This search goes through 10 films that contain sulfur, one at a time, until one shows an electron affinity of 3.3 eV within 0.1 eV. Method: PBEsol in the unnamed code. Each candidate and its band gap, computed earlier:

\begin{tabular}{lrrr}
\hline
candidate & crystal structure & film & band gap (eV) \\
\hline
Mg2Zn3S5(11-20) & R3m & 3.9 Å & 3.09 \\
Zn2Cd2TeS3(11-20) & P3m1 & 10.1 Å & 1.17 \\
BaTiS4(001) & C2/c & 5.6 Å & 1.44 \\
Cd4PbS5(010) & C2/m & 7.8 Å & 0.81 \\
Zn7Al7As2P5S7(11-20) & – & 13 Å, As at the surface & 1.67 \\
In2CuAgS4(100) & I-4 & 5.6 Å & 0.88 \\
Al2In2S5O(100) & C2 & 18.1 Å & 0.89 \\
Zn2CdSe2S(11-20) & P3m1 & 8.1 Å & 1.79 \\
MgZn4SeS4(11-20) & R3m & 7.7 Å & 2.42 \\
SrSnS2(010) & P2\_1/c & 11.7 Å & 1.38 \\
\hline
\end{tabular}

For films that contain sulfur, earlier calculations found a smaller electron affinity mostly where the band gap is larger. The next candidate is picked on that basis.

The first candidate is BaTiS4(001). Its electron affinity comes out as 3.6 eV. Since the value is too high, Zn2CdSe2S(11-20) is tried next for its larger band gap of 1.79 eV. It gives 4.0 eV. For Zn2CdSe2S(11-20) the value moved away from the target, against the rule of thumb. The band gap alone does not decide, and the search continues. Since the value is too high, MgZn4SeS4(11-20) is tried next for its larger band gap of 2.42 eV. It gives 3.6 eV. A linear estimate from the last two results points to a band gap near 2.89 eV. The closest remaining candidate is Mg2Zn3S5(11-20), at 3.09 eV, which gives 3.3 eV. The search ends here, with this crystal as the answer.